### Matching a wanted band gap among crystals that contain oxygen

The task is to find, among 11 crystals that contain oxygen, one with a band gap of 3.1 eV within 0.2 eV. The band gap is calculated with PBE+D2 in Quantum ESPRESSO, candidate by candidate. Relaxation of the structures was done earlier, with PBEsol. Each candidate's mean atomic mass is known beforehand:

| candidate | mean atomic mass (u) |
|---|---|
| Ca3GeO (Pm-3m) | 42 |
| Mg3TeO6 (R-3) | 30 |
| MgZnO2 (P3m1) | 30 |
| Ga2O3 (R-3c) | 37 |
| LiNbO3 (R-3) | 30 |
| Ti3O2 (R-3c) | 35 |
| InAgO2 (P6_3/mmc) | 64 |
| MgZnO2 (Pmc2_1) | 30 |
| CuO (P4_2/mmc) | 40 |
| MgO (rock salt) | 20 |
| ScZnInO4 (R3m) | 41 |

Earlier results show that for crystals that contain oxygen the mean atomic mass and the band gap mostly move in opposite directions: a higher mean atomic mass, a smaller band gap. The choice follows this rule.

The first calculation, for Ga2O3, gives 2.8 eV. The result is below the target, so the next candidate has a lower mean atomic mass. Mg3TeO6, at 30 u, gives 3.1 eV. This crystal fits the target within tolerance, so the search stops here.